The aim was to find the strain along [11-20] under uniaxial stress that brings the Fermi velocity of TaPbSe2 (P-6m2) to 5.00 ×10⁵ m/s, within 0.01 ×10⁵ m/s. The calculations used LDA in VASP 6.6.1. No setting other than -3, -2, -1 and 0 % is accessible to the calculations.

The starting point was 0 %, which gave 5.10 ×10⁵ m/s. Starting at the limit of the range, the first run gave too high a value. The remaining settings all lie on one side of it. Of these, -2 % comes next. Its run gives 5.04 ×10⁵ m/s.

A straight line through the last two runs reaches the target at about -3.3 %. The nearest available setting is -3 %, which gave 5.00 ×10⁵ m/s. This meets the tolerance. In total, the search required three runs.